Calculations with MACE, using MACE-MPA-0, are employed to determine the biaxial strain in the (11-20) plane at which the maximum zone-centre phonon frequency without LO shift of ZnTe (wurtzite) equals 158.6 cm⁻¹ to within 0.4 cm⁻¹. Calculations are, however, available only at 0, +1, +2 and +3 %, so the answer must be drawn from these settings alone.

At 0 %, the calculation yields 166.8 cm⁻¹.

At the extreme setting tried first, the value came out too high. This leaves only the settings on one side of it, and of these +1 % is the next to be tried, yielding 164.0 cm⁻¹.

Drawing a straight line through the two most recent results, one expects the target at roughly +2.9 %. At +3 %, the nearest available setting, the value is 158.4 cm⁻¹.

The result lies within the tolerance, so no further runs are needed.

All the runs discussed in this section are collected below, in order of execution.

| strain (%) | max. phonon at Γ, no LO shift (cm⁻¹) |
|---|---|
| 0 | 166.8 |
| 1 | 164.0 |
| 3 | 158.4 |